# Choice of biaxial strain in the (111) plane for a target band gap of CdS (zinc blende)

Target: a band gap of 1.21 eV for CdS (zinc blende), within 0.01 eV. The biaxial strain in the (111) plane is varied, and each run is calculated with SCAN in GPAW 26.7.0. Structural relaxation preceded these calculations and was done with r2SCAN. Only the settings 0, +1, +2 and +3 % are accessible to the calculations.

We start at 0 % and obtain 1.42 eV.

With the value of the first run too high at the extreme setting, the search can proceed in one direction only. It continues with +1 %, giving 1.35 eV.

A straight line through the two latest results meets the target near +3.0 %, so +3 % is run next. It gives 1.21 eV.

This lies within the tolerance, and the search is complete.

The runs described above are collected below in the order performed.

| strain (%) | band gap (eV) |
|---|---|
| 0 | 1.42 |
| 1 | 1.35 |
| 3 | 1.21 |